Using the unnamed code with PBEsol, we looked for the uniaxial strain along z at which TiC (rock salt) attains a volume per atom of 9.73 Å³, accepting results within 0.02 Å³. Runs are available at -3, -2.5, -2, -1.5, -1, -0.5, 0, +1, +1.5, +2, +2.5 and +3 % and at no other settings.

Beginning at +2 %, we find 10.09 Å³.

The value so far is too high. Since stretching a crystal usually gives it more volume, the next run moved to 0 %, which gave 9.89 Å³.

The linear estimate based on the last two runs is about -1.60 %. Running at -1.5 %, the nearest setting on offer, gives 9.74 Å³.

That result lies within the tolerance, and no further runs were needed. The search took three runs in total.